# The effective hole mass of crystals of space group R3m that contain carbon and the search for a set value

The search covers 11 crystals of space group R3m that contain carbon. Target: an effective hole mass of 0.244 mₑ, within 0.040 mₑ. Each run is one PBE calculation in VASP for one candidate. Here is the minimum direct gap for each candidate, taken from earlier calculations.

| candidate | minimum direct gap (eV) |
|---|---|
| VGaC2 | 1.4 |
| ZrSi6C7 | 1.0 |
| Al2CS | 1.8 |
| Hf2Si3C5 | 0.8 |
| Si6GeC7 | 3.1 |
| SiPbC2 | 0.7 |
| TiZnSeC | 1.0 |
| TiSiC2 | 1.4 |
| NaCNO | 4.6 |
| ZrSiC2 | 1.0 |
| TiZnCS | 1.1 |

Among crystals of space group R3m that contain carbon, earlier results link minimum direct gap and effective hole mass: those with a larger minimum direct gap mostly have a larger effective hole mass. This helps us pick.

For Al2CS, the first candidate, the effective hole mass is 0.478 mₑ. Since the result is too high, we choose a crystal with a smaller minimum direct gap. This is VGaC2, at 1.4 eV. Its result is 0.977 mₑ. This is further from the target, not closer. So minimum direct gap does not explain everything. The search continues after VGaC2. Since the result is too high, we choose a crystal with a smaller minimum direct gap. This is SiPbC2, at 0.7 eV. Its result is 0.240 mₑ. So this is the crystal we were looking for.